### Screening crystals of space group Fm-3m for a target Young's modulus

The search looks among 12 crystals of space group Fm-3m for one with a Young's modulus of 294.4 GPa, to within 10.0 GPa. Candidates are calculated one after the other with r2SCAN in VASP 6.6.1. Earlier calculations provide the mean nearest-neighbour distance for all candidates, shown in the table.

```
candidate,mean nearest-neighbour distance (Å)
Cs2SnCl6,2.7316
Ca6SiGeN2,2.5977
Rb2NbBiO6,2.1946
Ni7Cu,2.4669
VCr3,2.4728
K2SnCl6,2.6842
Sr2NbAlO6,2.0873
Ti6AlSnC2,2.2751
Ba2NbAlO6,2.1460
K2PtCl6,2.5806
Sr2TiSnO6,2.1345
Rb2KAlF6,2.1370
```

In earlier results for crystals of space group Fm-3m, mean nearest-neighbour distance and Young's modulus have mostly moved in opposite directions, a larger mean nearest-neighbour distance going with a lower Young's modulus. This helps decide which candidate to try.

The search starts with Rb2KAlF6, whose Young's modulus comes out as 57.6 GPa. The result is below the target. The next candidate, Sr2NbAlO6, has a smaller mean nearest-neighbour distance of 2.0873 Å and gives 291.0 GPa. This crystal is the one that was looked for, so the search ends after two runs.